We look for the biaxial strain in the (001) plane at which TaPb2BiO6 (Amm2) has an in-plane stress of 1.32 GPa. A deviation of up to 0.10 GPa is accepted. The calculations use PBEsol in VASP. Calculations are available only at -1, -0.5, +0.5 and +1 %.

The first run is at -1 %. It gives -1.30 GPa. The current value is too low. From physics, more stretching needs more tensile stress. The search therefore moves to +0.5 %. This run gives 0.63 GPa. Drawing a straight line through the last two results gives about +1.04 % for the target. The nearest setting available is +1 %. It yields 1.26 GPa. The result lies within the tolerance. The search took three runs in total.